The question here is at which biaxial strain in the (100) plane the volume per atom of Si2Ge3Pb (Cm) reaches 24.83 Å³, within 0.03 Å³. I answered it with MACE-MPA-0 calculations in MACE 0.3.16. The calculations can only be done at 0, +0.75, +1.5 and +2.25 %.

I started at 0 %. This gives 24.59 Å³. So far the result is too low. Since stretching a crystal usually gives it more volume, the next setting should be +0.75 %. The run with +0.75 % gives 24.75 Å³. The last change helped, but the target is still not met. The next setting, +1.5 %, goes further in the same direction. It gives 24.92 Å³. No setting meets the target of 24.83 Å³. It falls between the results for +0.75 % and +1.5 %, which are neighbours. Both results miss the tolerance. The best choice is +0.75 %, which gives 24.75 Å³. Linear interpolation puts the target at about +1.10 %.